## Share of S replaced by I as a means to set the lattice parameter c of SnPb3S4 (P4/mmm)

PBE calculations with VASP 6.6.1 locate the share of S replaced by I giving SnPb3S4 (P4/mmm) a lattice parameter c of 12.0502 Å (tolerance 0.0200 Å). The accessible settings are restricted to 0, 6.25, 12.5 and 25 %.

We begin at 0 % and obtain 11.9700 Å. An end setting was tried first, and its result fell below the target. Settings on one side are left, so 12.5 % is run next, yielding 12.0947 Å. Linear estimation puts the target at about 8.0 %. The nearest setting available is 6.25 %, giving 12.0416 Å. This is within tolerance of the target, and no further runs are needed.